Which of these 8 crystals of space group P4mm that contain oxygen has a Fermi velocity of 2.4 ×10⁵ m/s, to within 0.1 ×10⁵ m/s? We find out by calculating candidates one after another with rev-vdW-DF2 in VASP.

We already have the mean atomic mass for all candidates, as shown in the table.

| candidate | mean atomic mass (u) |
|---|---|
| MnGeO2 | 39.9 |
| InAuO2 | 85.9 |
| YAuO2 | 79.5 |
| TlAuO2 | 108.3 |
| ZnCuO2 | 40.2 |
| MgCuO2 | 30.0 |
| GaCuO2 | 41.3 |
| MnZnO2 | 38.1 |

Within crystals of space group P4mm that contain oxygen, the Fermi velocity is mostly lower when the mean atomic mass is higher, based on earlier results. We lean on that here.

Starting with ZnCuO2, we get a Fermi velocity of 5.2 ×10⁵ m/s. Above target, so on to InAuO2, where the mean atomic mass is higher (85.9 u). It gives 2.2 ×10⁵ m/s. Linear estimate from the last two results: a mean atomic mass of about 82.9 u. Among the candidates left, YAuO2 is closest (79.5 u) and gives 2.3 ×10⁵ m/s. This crystal fits the requirement, which wraps up the search after three runs.